Volume per atom of MgZnCd2S4 (P3m1) as a function of share of Cd replaced by Hg

Problem: find the share of Cd replaced by Hg for which the volume per atom of MgZnCd2S4 (P3m1) equals 22.904 Å³ within a tolerance of 0.020 Å³. Calculations use PBEsol in VASP. Consider only 0, 33.3, 50, 83.3 and 100 %, since runs at any other setting are not possible here.

The run at 100 % returns 23.114 Å³. The first value is too high, and it was obtained at an end of the range. Only one direction is left. Setting 83.3 % gives 23.054 Å³. The last step went the right way but not far enough. The next run is at 33.3 %, further on, and gives 22.895 Å³. This lies within the tolerance, and the search ends. The exact value 22.904 Å³ corresponds, by interpolation between runs, to about 36.1 %.